Target: a minimum direct gap of 2.401 eV, within 0.200 eV, from a pool of 14 crystals that contain germanium. Each run covers one candidate, using r2SCAN in GPAW 26.7.0. The table below lists the mean nearest-neighbour distance for each candidate, as known from earlier calculations.

| candidate | structure | mean nearest-neighbour distance (Å) |
|---|---|---|
| TiSi2GeO8 | Imm2 | 1.794 |
| SiGe2C3 | P3m1 | 1.817 |
| SiGe4Sn | P2_1 | 2.450 |
| TiNiGe | half-Heusler | 2.433 |
| Si3GeO8 | Pmmm | 1.786 |
| ZnCuAgGeS4 | I-4 | 2.306 |
| GeClF | P4/nmm | 2.490 |
| Hf3Ge3N8 | P-6 | 1.906 |
| Si5Ge | P-6m2 | 2.368 |
| CsGeBr2Cl | Cm | 2.744 |
| CsGeCl3 | cubic perovskite | 2.843 |
| Si5Ge3 | Amm2 | 2.382 |
| Ge2Sb2Te4Se | Cm | 2.755 |
| Ti2GeO6 | C222 | 1.773 |

Earlier results for crystals that contain germanium show that those with a larger mean nearest-neighbour distance mostly have a smaller minimum direct gap. This guides the choice of candidates.

Starting from Ge2Sb2Te4Se, the calculated minimum direct gap is 0.444 eV.

Since the result falls short, the next pick has a smaller mean nearest-neighbour distance: ZnCuAgGeS4 at 2.306 Å, yielding 0.706 eV.

With the result too low, we turn to SiGe2C3, which has a smaller mean nearest-neighbour distance (1.817 Å). Result: 2.506 eV.

That matches the target of 2.401 eV, and the search among crystals stops here.